The aim is to establish the biaxial strain in the (100) plane for which the in-plane stress of BaTiO3 (P4mm) lies within 0.8 GPa of −9.8 GPa. To this end, runs at several settings were made with PBEsol in Quantum ESPRESSO. The available settings are restricted to -3, -1.5, +1.5 and +3 %, and no intermediate values can be computed.

A first calculation at −1.5 % yields −4.1 GPa. The value obtained so far is too high. Since more stretching needs more tensile stress, the next run is made at −3 %, which gives −9.4 GPa. The result is thus close enough to the target, and the search is complete after two runs.